### Tuning the mean nearest-neighbour distance of ZrHf3TiN5 (Imm2) by biaxial strain in the (001) plane

The aim of this series is to determine at which biaxial strain in the (001) plane the mean nearest-neighbour distance of ZrHf3TiN5 (Imm2) reaches 2.2299 Å, within 0.0010 Å. Calculations with r2SCAN in VASP 6.6.1 are used to answer this. Only the settings -1.5, -0.75, 0, +0.75 and +1.5 % are open to calculation in the present work.

The initial run was made at -0.75 % and produced 2.2127 Å. It is established that stretching a crystal usually moves its atoms apart. Given that the value so far is too low, the next setting to examine is 0 %, and its result is 2.2199 Å.

On a straight-line estimate through the last two results, the target lies at about +1.04 %. The next run was therefore made at +0.75 %, the nearest possible setting, and gave 2.2250 Å. A linear estimate from the last two results places the target at about +1.47 %. The run was made at +1.5 %, the closest setting available, and yielded 2.2297 Å. The tolerance is met, and the search is accordingly closed.